## Finding the pressure that gives KLiTa2O6 (R32) a chosen minimum direct gap

Goal: a minimum direct gap of 3.337 eV for KLiTa2O6 (R32), within 0.006 eV, by choosing the pressure. Method: LAK, run in VASP 6.6.1. Structure relaxation was done separately, with PBEsol. Runs are available only at 0, 1.5, 3 and 4.5 GPa.

At 0 GPa, the first run yields 3.288 eV. The first run used an extreme setting. Its value is too low. Only settings on one side remain. The next run uses 3 GPa. It gives 3.375 eV.

The last two runs define a straight line. That line hits the target at roughly 1.7 GPa. The run at 1.5 GPa, the nearest setting, gives 3.335 eV. That result is close enough to the target of 3.337 eV. The search stops here.